## Density of HfTiO4 (R-3m) as a function of pressure

At which pressure does the density of HfTiO4 (R-3m) reach 8.47 g/cm³, within 0.03 g/cm³? Calculations with PBEsol in VASP 6.6.1 are used to find out. The available settings are limited to 0, 5, 10, 15 and 20 GPa.

The search opens with a run at 0 GPa. The result is 8.16 g/cm³. The current value is too low. It is known that pressure raises the density, so 5 GPa is the sensible next setting. It gives 8.31 g/cm³. The last two runs, joined by a straight line, suggest about 10.3 GPa. At 10 GPa, the nearest setting on offer, the result is 8.45 g/cm³. Close enough to 8.47 g/cm³, so no further runs are needed.